Among 14 crystals that contain molybdenum, one with a density of states near the Fermi level of 1.087 states/eV per atom is wanted. Results within 0.030 states/eV per atom count as a match. The density of states near the Fermi level comes from r2SCAN calculations in VASP 6.6.1, done for one candidate after another. A relaxation with rev-vdW-DF2 was done first. The calculations here use the resulting structures.

The mean atomic mass does not need to be calculated. The table lists it for every candidate.

| candidate | structure | mean atomic mass (u) |
|---|---|---|
| MoBiI | P-6m2 | 143.9 |
| TaMoTe2Se2 | P3m1 | 115.0 |
| MoSnSe2S2 | Cm | 72.8 |
| TiMoTe4 | P-6m2 | 109.0 |
| PdMoTe4 | P-3m1 | 118.8 |
| PtMoTeSe3 | P3m1 | 109.3 |
| PtMoS4 | P-6m2 | 69.9 |
| NbMoTeSe3 | P3m1 | 92.2 |
| TiMoTe2S2 | P-6m2 | 77.2 |
| MoPbSe2S2 | Cm | 87.5 |
| TiMoCl4 | P2/m | 47.6 |
| Mo2GeSnTe6 | R3 | 114.9 |
| WMoBi2I2 | P-6m2 | 158.6 |
| TaMoTe2Se2 | P-6m2 | 115.0 |

Earlier results for crystals that contain molybdenum show a trend. Those with a higher mean atomic mass mostly have a higher density of states near the Fermi level. We use this to guide the choice.

The search begins with TiMoTe4. Its density of states near the Fermi level is 0.229 states/eV per atom. The last result is below the target. So I looked for a higher mean atomic mass. MoBiI has a mean atomic mass of 143.9 u and gives 1.103 states/eV per atom. This crystal meets the target. No further candidates need to be checked.